### Matching a wanted maximum zone-centre phonon frequency without LO shift within crystals of space group R-3m

To find which of 15 crystals of space group R-3m reaches a maximum zone-centre phonon frequency without LO shift of 237.37 cm⁻¹ within 20.00 cm⁻¹, the candidates are calculated in turn with SevenNet-0 in SevenNet.

Each candidate's mean atomic mass is already known. The table below lists these values.

| candidate | mean atomic mass (u) |
|---|---|
| HfNbB2 | 73.3 |
| Ta3Mo2 | 146.9 |
| CoNiRu2Si8 | 45.4 |
| InCuF4 | 42.4 |
| RbLuSe2 | 104.6 |
| SrReF6 | 48.5 |
| YbPbTe2 | 158.9 |
| NaPd4Sb2 | 98.9 |
| CaSnS2 | 55.7 |
| FePd | 81.1 |
| AlAu | 112.0 |
| GdScTe2 | 114.4 |
| LiCoO2 | 24.5 |
| AgSbF4 | 50.9 |
| TiSn3Se8 | 86.3 |

In earlier results for crystals of space group R-3m, the maximum zone-centre phonon frequency without LO shift mostly falls as the mean atomic mass rises, so that a higher mean atomic mass goes with a lower maximum zone-centre phonon frequency without LO shift. The candidates are chosen accordingly.

1. The first candidate is TiSn3Se8, with a calculated maximum zone-centre phonon frequency without LO shift of 200.11 cm⁻¹.
2. To bring the value up, the next candidate should have a lower mean atomic mass. The choice is HfNbB2, at 73.3 u, which gives 581.42 cm⁻¹.
3. The last two results, joined by a straight line, meet the target at a mean atomic mass of about 85.0 u. Of the remaining crystals, FePd (81.1 u) is closest. It gives 239.57 cm⁻¹.

That meets the target of 237.37 cm⁻¹ within the tolerance, and the search stops after three runs.